# Matching a target minimum direct gap within a set of crystals that contain carbon

This search asks which of 10 crystals that contain carbon reaches a minimum direct gap of 1.2 eV, with a tolerance of 0.2 eV. The calculations use PBEsol in GPAW and treat the candidates one by one. The geometry of each crystal was taken from a previous relaxation, which used PBE as its method.

For each candidate the mean atomic mass is known in advance, as the following table shows.

\begin{tabular}{lr}
\hline
candidate & mean atomic mass (u) \\
\hline
TiCO4 (I4\_1/amd) & 20.65 \\
Na4ZrCO6 (C2) & 24.27 \\
CaCO3 (R-3c) & 20.02 \\
HfSiC2 (R3m) & 57.65 \\
Sc2CS (P3m1) & 33.50 \\
ScZnInC2 (P-4m2) & 49.84 \\
TiSi2CO8 (C2) & 20.34 \\
CaCO3 (Ama2) & 20.02 \\
Si7SnC8 (P3m1) & 25.71 \\
SnC (P6\_3mc) & 65.36 \\
\hline
\end{tabular}

We can let earlier results guide the search. Among crystals that contain carbon, those with a higher mean atomic mass have mostly shown a smaller minimum direct gap. The first candidate is Na4ZrCO6, and the calculation gives a minimum direct gap of 3.5 eV. The result is too high. Following our rule, we turn to ScZnInC2, which has a higher mean atomic mass of 49.84 u, and obtain 0.2 eV. Since the result is too low, the next candidate should have a lower mean atomic mass. Sc2CS, at 33.50 u, gives 1.3 eV. With this result we have found the crystal we were after, and no further calculations are needed. In total, the search for 1.2 eV took three runs.